Minimum direct gap across crystals that contain caesium: finding a suitable candidate

This search covers 13 crystals that contain caesium. The goal is a minimum direct gap of 2.6 eV within 0.2 eV, and candidates are calculated one after another using LDA in Quantum ESPRESSO 7.5. Keep in mind that the geometries come from an earlier relaxation with r2SCAN. Each candidate's mean atomic mass is known beforehand and appears in the table below.

```
candidate             mean atomic mass (u)
Cs3AuGe4 (Pmmn)                        111
Cs4CdPb3Br12 (Im-3m)                   111
Cs3AgGe4 (Pmmn)                        100
CsCN (Amm2)                             53
CsTlCl3 (Fm-3m)                         89
CsPt2Te3 (R-3m)                        151
CsAuBr3 (I4/mmm)                       114
Cs2SnCl6 (Fm-3m)                        66
CsBiF4 (R-3m)                           70
CsRbPdIBr5 (Imm2)                       95
CsGeI3 (Pnma)                          117
CsTlF3 (Fm-3m)                          79
Cs3CuGe4 (Pmmn)                         94
```

In earlier results for crystals that contain caesium, candidates with a higher mean atomic mass mostly showed a smaller minimum direct gap. That trend guides the selection here. Starting with CsAuBr3, we obtain 0.6 eV. Too low. We move to a crystal with a lower mean atomic mass, namely CsTlF3 (79 u), which gives 2.6 eV. This crystal meets the target of 2.6 eV within the tolerance, so it is the one we were looking for, found after two runs.